# Screening of crystals that contain titanium for a target Young's modulus

Which of 15 crystals that contain titanium has a Young's modulus of 138 GPa, within 6 GPa, is examined here with PET-OMat-S in UPET, the Young's modulus being calculated for one candidate at a time.

Values of the formation energy are available from earlier calculations for all candidates and are collected in the table below.

```json
[
  {"candidate": "Ti3CrC2", "structure": "P6_3/mmc", "formation energy (eV/atom)": -0.500},
  {"candidate": "TiNb2CN2", "structure": "Amm2", "formation energy (eV/atom)": -0.920},
  {"candidate": "TiTaSi2", "structure": "Pmmm", "formation energy (eV/atom)": -0.379},
  {"candidate": "TiNbMo2", "structure": "Imm2", "formation energy (eV/atom)": -0.106},
  {"candidate": "Ti3Al2W3", "structure": "R32", "formation energy (eV/atom)": -0.169},
  {"candidate": "Ti3MoSi3Ge", "structure": "Pm", "formation energy (eV/atom)": -0.568},
  {"candidate": "HfTiTaAl9", "structure": "Fmm2", "formation energy (eV/atom)": -0.360},
  {"candidate": "Ti3MoCN", "structure": "Imm2", "formation energy (eV/atom)": -0.827},
  {"candidate": "Ti3Si3N8", "structure": "P-6", "formation energy (eV/atom)": -1.169},
  {"candidate": "Ti3Ni2Mo", "structure": "P4/mmm", "formation energy (eV/atom)": -0.309},
  {"candidate": "TiCrSiC3", "structure": "P3m1", "formation energy (eV/atom)": 0.089},
  {"candidate": "Ti2TaAlRu4", "structure": "P4/mmm", "formation energy (eV/atom)": -0.720},
  {"candidate": "Ti4TaNb2Al9", "structure": "Pmmm", "formation energy (eV/atom)": -0.341},
  {"candidate": "TiMn2Ga5", "structure": "I4/mmm", "formation energy (eV/atom)": -0.248},
  {"candidate": "TiTa8NbMo2", "structure": "P-1", "formation energy (eV/atom)": -0.049}
]
```

In earlier results for crystals that contain titanium, crystals with a higher formation energy were mostly found to have a lower Young's modulus, and this was taken into account in choosing the next candidate. Calculation of Ti3CrC2 as the first candidate yields 250 GPa. The result lies above the target. Accordingly, TiTa8NbMo2, whose formation energy of −0.049 eV/atom is higher, is calculated next and gives 128 GPa. Linear estimation based on the previous two results points to a formation energy of about −0.086 eV/atom. Accordingly, TiNbMo2, with −0.106 eV/atom, is calculated next, giving 137 GPa. The target of 138 GPa is reached within the tolerance, and the search was completed after three runs with this crystal.